Matching a specified ionisation energy among films that contain cadmium

The question is which of 13 films that contain cadmium has an ionisation energy equal to 5.585 eV to within 0.070 eV. Candidates are calculated one after another with HSEsol, using VASP. Atomic positions and cell parameters were taken from a preceding r2SCAN relaxation. Table: band gap of each candidate, taken from earlier calculations.

| candidate | crystal structure | film | band gap (eV) |
|---|---|---|---|
| CdSiBi2(110) | I-42d | 11.5 Å | 0.498 |
| MgZn2CdO4(010) | Amm2 | 8.0 Å | 0.646 |
| Cd5Te4S(11-20) | R3m | 9.0 Å | 2.105 |
| Cd2Hg3Te3Se2(010) | Cm | 4.6 Å | 2.205 |
| Cd2HgTeS2(11-20) | P3m1 | 8.6 Å | 1.933 |
| MgCdSe2(11-20) | R-3m | 7.9 Å | 1.355 |
| HgCdTe2(11-20) | P3m1 | 4.6 Å | 2.583 |
| MgZn3CdSe5(100) | Imm2 | 4.1 Å | 3.133 |
| CdO(11-20) | wurtzite | 7.3 Å | 1.838 |
| Cd2Pb3Se5(010) | C2/m | 12.0 Å | 1.637 |
| InCdSbS(11-20) | R3m | 6.6 Å | 1.703 |
| Cd5TeSe2S2(100) | I-4m2 | 6.5 Å | 1.993 |
| MgCdS2(11-20) | R3m | 4.1 Å | 3.809 |

The choice is guided by earlier results for films that contain cadmium: in these, the ionisation energy is mostly higher where the band gap is larger. For CdO(11-20), the first crystal calculated, the ionisation energy comes out as 6.829 eV. Above target. Selecting a smaller band gap: CdSiBi2(110), band gap 0.498 eV, result 4.596 eV. A straight line through the last two results puts the target at a band gap of about 1.091 eV. Of the remaining candidates, MgCdSe2(11-20) (1.355 eV) comes nearest. It gives 5.656 eV. Since the value exceeds the target, the search moves to a smaller band gap. MgZn2CdO4(010), at 0.646 eV, gives 5.624 eV. This crystal meets the criterion, which concludes the search.